For MgZnO2 (P3m1) we set out to find the pressure at which its mean nearest-neighbour distance reaches 1.94 Å, within 0.01 Å, by calculation with MACE-MPA-0 in MACE 0.3.16. Only the settings 0, 2.5, 5 and 10 GPa were available for runs, and no values between them have been computed.

At 0 GPa, the first calculation returned 1.99 Å. Since pressure usually brings the atoms closer together, and the value found so far was too high, the search shifted to 5 GPa, where the result was 1.97 Å. From a linear estimate based on the last two runs we expected the target at about 12.5 GPa, so we ran at 10 GPa, the closest setting available, and obtained 1.95 Å. The result matches the target of 1.94 Å within the tolerance, and with three runs made the search was finished.